The target is an ionisation energy of 5.149 eV for Cd4HgTe5 (I-4), with a tolerance of 0.009 eV. The setting varied is thickness of a film with (100) faces. Each run is a PBEsol calculation in the unnamed plane-wave code. Runs are available only at 5.1, 10.3, 15.4 and 20.5 Å.

Starting at 5.1 Å gives a value of 5.308 eV. The first run sat at the edge of the available settings. It came out too high. Settings on only one side are left to try. The run with 15.4 Å gives 5.133 eV.

Since the target falls between the values at 5.1 Å and 15.4 Å, the next setting is 10.3 Å. It gives 5.155 eV. That is within the allowed distance from 5.149 eV. The search is complete.